### Screening crystals that contain magnesium for a target band gap

The task is to identify which of 9 crystals that contain magnesium has a band gap of 1.0 eV, within 0.2 eV. The band gap is calculated with WC in GPAW 26.7.0, one candidate at a time. The geometries were taken from an earlier relaxation with PBEsol. The candidates are listed below together with their mean atomic mass, which is known beforehand.

<table>
<tr><th>candidate</th><th>structure</th><th>mean atomic mass (u)</th></tr>
<tr><td>MgZn2S3</td><td>P3m1</td><td>41.9</td></tr>
<tr><td>MgZnAsCl</td><td>P3m1</td><td>50.0</td></tr>
<tr><td>Mg5ZnO6</td><td>P31m</td><td>23.6</td></tr>
<tr><td>Mg2Cd2Te2SeS</td><td>Pmm2</td><td>80.0</td></tr>
<tr><td>Mg4TiSiO8</td><td>F-43m</td><td>21.5</td></tr>
<tr><td>MgHgSe10</td><td>C2/m</td><td>84.6</td></tr>
<tr><td>Mg4TeSe3</td><td>P3m1</td><td>57.7</td></tr>
<tr><td>MgCd2Te3</td><td>I-4m2</td><td>105.3</td></tr>
<tr><td>Mg3ZnF8</td><td>Cmmm</td><td>24.2</td></tr>
</table>

The choice of candidates is guided by earlier results for crystals that contain magnesium, in which a higher mean atomic mass mostly accompanies a smaller band gap.

For MgHgSe10, the first candidate, the band gap comes out as 0.0 eV.

The value is below the target. A lower mean atomic mass is therefore sought, and Mg4TeSe3 (57.7 u) is calculated next, giving 1.6 eV.

Since the result is too high, the search moves to a higher mean atomic mass. The candidate Mg2Cd2Te2SeS, whose mean atomic mass is 80.0 u, gives 1.1 eV.

Accordingly, this is the crystal sought, and the search is concluded.